## The band gap across crystals of space group R-3m and the search for a target value

Using HSE03 in the unnamed code, we calculate the band gap of 8 crystals of space group R-3m one by one until a value of 3.24 eV, within 0.10 eV, is found. The geometries were taken from a preceding relaxation with r2SCAN. Each candidate's mean atomic mass is available beforehand and is shown below.

```
candidate  mean atomic mass (u)
LiAsSe2                      60
ZnCdC2N4                     32
TiV2C2                       35
Pd4Mo                       104
CaZnO2                       34
ZnCN2                        26
NaAsSe2                      64
CdCN2                        38
```

Earlier results for crystals of space group R-3m show a tendency for the band gap to be smaller when the mean atomic mass is higher. This is used to guide the selection.

We start with NaAsSe2, which gives 1.15 eV. Because this is too low, the search moves to ZnCdC2N4, a crystal with a lower mean atomic mass of 32 u. Its result is 3.28 eV. This value agrees with the target of 3.24 eV within the tolerance, so this crystal is the one looked for.